Which of 12 films with (001) faces has an ionisation energy of 4.968 eV, to within 0.100 eV? We calculate the ionisation energy for one candidate at a time, using PBE in Quantum ESPRESSO 7.5. The calculations were done on structures relaxed beforehand with a separate method, PBEsol. We start from what earlier calculations have already established, namely the band gap of each candidate, given in the table that follows.

```
candidate      crystal structure                     film  band gap (eV)
Sn3Se2O4(001)                  –   8 Å, Se at the surface          0.668
Al2SiO5(001)                Cmcm                   13.6 Å          4.982
ZrO2(001)                 P2_1/c                    7.8 Å          3.902
CdS(001)               rock salt                    5.4 Å          0.926
BaH2(001)                   Pnma                    3.9 Å          2.478
InI(001)                       –  12 Å, In at the surface          1.492
Ge(001)                  diamond          7.1 Å, H-capped          1.489
ZrSiO4(001)                    –    8 Å, O at the surface          4.173
LuN(001)               rock salt                   11.7 Å          0.200
MgO(001)               rock salt                    8.4 Å          3.630
CaO(001)               rock salt                   14.3 Å          2.951
TaAlO4(001)                 C2/m                   12.3 Å          3.931
```

The search is guided by a trend seen in earlier results for films with (001) faces. In these, the ones with a larger band gap mostly have a higher ionisation energy as well.

The search opens with Al2SiO5(001), whose ionisation energy is 7.787 eV. Since the result is too high, we choose InI(001), whose band gap of 1.492 eV is smaller. The calculation gives 5.067 eV. The result meets the condition, so this is the crystal sought, found after two runs.